Screening crystals that contain manganese for a target net spin moment per atom

This section follows a search through 11 crystals that contain manganese for a net spin moment per atom of 1.308 μB, with a tolerance of 0.050 μB, where each candidate was calculated in turn with PBE in the unnamed plane-wave code. Known from earlier work, the density of states near the Fermi level of each candidate appears in the table below.

| candidate | structure | DOS within 0.2 eV of the Fermi level (states/eV per atom) |
|---|---|---|
| MnNi2Ge | Heusler | 0.67 |
| MnFeCo6 | Fm-3m | 1.44 |
| Mn2Ni | I4/mmm | 1.40 |
| MnCrO4 | Cmmm | 0.30 |
| MnFe3 | P4/mmm | 0.98 |
| Mn6SnBi | P-6m2 | 0.84 |
| MnNi2Sn | Heusler | 0.66 |
| Mn3Fe3Sn2 | P-6m2 | 0.89 |
| MnAl2Co | P4/mmm | 0.43 |
| MnNiP | P-62m | 0.64 |
| VMnB2O6 | R-3 | 0.43 |

Earlier results for crystals that contain manganese show that those with a higher density of states near the Fermi level mostly have a larger net spin moment per atom, and this guided the choice of candidates.

1. The first candidate is MnNi2Sn, whose net spin moment per atom comes out as 1.024 μB.
2. The value is too low, which points to a crystal with a higher density of states near the Fermi level, and Mn3Fe3Sn2, whose density of states near the Fermi level is 0.89 states/eV per atom, yields 1.498 μB.
3. From a straight line through the last two results, the target should lie at a density of states near the Fermi level of about 0.80 states/eV per atom. Among the remaining crystals, Mn6SnBi, at 0.84 states/eV per atom, is closest and gives 1.297 μB.

This is the crystal the search was looking for, so no further candidates were examined.